# Adjusting biaxial strain in the (001) plane to reach a set mean nearest-neighbour distance for MgNi3C (Pm-3m)

Aim: find the biaxial strain in the (001) plane at which MgNi3C (Pm-3m) has a mean nearest-neighbour distance of 2.014 Å, within 0.002 Å. Calculations with PBEsol in the unnamed code. The calculations can be done at -3, -2, -1 and 0 % and at no other settings.

Starting at 0 %, the result is 2.042 Å. So far the value is too high. The next run uses -1 %, chosen because stretching a crystal usually moves its atoms apart. It gives 2.028 Å. A linear estimate gives about -2.0 %. Run at -2 %, nearest possible: 2.014 Å. The target was 2.014 Å, and this result is within tolerance. Done.